The question was which of 13 crystals of space group I-42m had a band gap of 1.41 eV, within 0.10 eV. The band gap was calculated for one candidate at a time with PBE in GPAW 26.7.0. Before these calculations, all structures had been relaxed with PBEsol.

Each candidate's mean atomic mass had been known before the search and is given here.

| candidate | mean atomic mass (u) |
|---|---|
| MnIn2PbTe4 | 125.3 |
| In4SbAs3 | 100.7 |
| Zn2BeHgTe4 | 106.3 |
| BaLi2GeSe4 | 67.5 |
| Cu2ZnSnSe4 | 78.4 |
| GaIn3Te4 | 115.6 |
| MgCu2SnSe4 | 73.2 |
| ZrHf3O8 | 62.9 |
| CdCu2SnTe4 | 108.6 |
| Zn4TeSeS2 | 66.5 |
| ZnCu2SiTe4 | 91.4 |
| CaMgTi2O6 | 25.6 |
| Al4Bi2SbP | 84.8 |

For crystals of space group I-42m, earlier results indicated that the band gap was mostly smaller where the mean atomic mass was higher. This rule guided the search.

1. For the first candidate, ZrHf3O8, the result was 4.46 eV.
2. Too high. The search moved to a higher mean atomic mass and chose MnIn2PbTe4, at 125.3 u, which gave 0.00 eV.
3. A linear estimate from the last two results placed the target near a mean atomic mass of 105.6 u. The closest candidate left was Zn2BeHgTe4, with 106.3 u, which gave 1.11 eV.
4. Taking a linear estimate through the two latest results, the target corresponded to a mean atomic mass of about 101.2 u. In4SbAs3 came nearest with 100.7 u and gave 0.00 eV.
5. The value for In4SbAs3 ran against the rule of thumb. The mean atomic mass was therefore not the only factor. To raise the value, MgCu2SnSe4 was calculated next, its mean atomic mass being 73.2 u and thus lower. The result was 0.00 eV.
6. Since the value fell short of the target, the next candidate was Zn4TeSeS2, with a lower mean atomic mass of 66.5 u. Its result was 1.36 eV.

With this result the crystal sought was found, and no further candidates were calculated.